To find which of 10 crystals of two elements reaches a density of 15.60 g/cm³ (within 0.50 g/cm³), candidates were run one by one with PET-MAD-S 1.6 in UPET 0.3.1.

For guidance, the table gives the already known mean atomic mass of every candidate.

| candidate | mean atomic mass (u) |
|---|---|
| SiC5 (P3m1) | 14.7 |
| BaSi2 (Pnma) | 64.5 |
| NbP (P6_3/mmc) | 61.9 |
| CaAl2 (P6/mmm) | 31.3 |
| ScSe (NiAs type) | 62.0 |
| Ta2N (I4_1/amd) | 125.3 |
| GeO2 (Pbcn) | 34.9 |
| InMo (CsCl type) | 105.4 |
| LaIr3 (R-3m) | 178.9 |
| Al2O3 (R-3c) | 20.4 |

Earlier results for crystals of two elements show that those with a higher mean atomic mass mostly have a higher density. This guides the choice of candidates. Starting with Al2O3 gives a density of 3.98 g/cm³. The value is below target. A higher mean atomic mass should help, so LaIr3 (mean atomic mass 178.9 u) was run next and gives 15.91 g/cm³. Target of 15.60 g/cm³ met. This crystal is the one the search was after.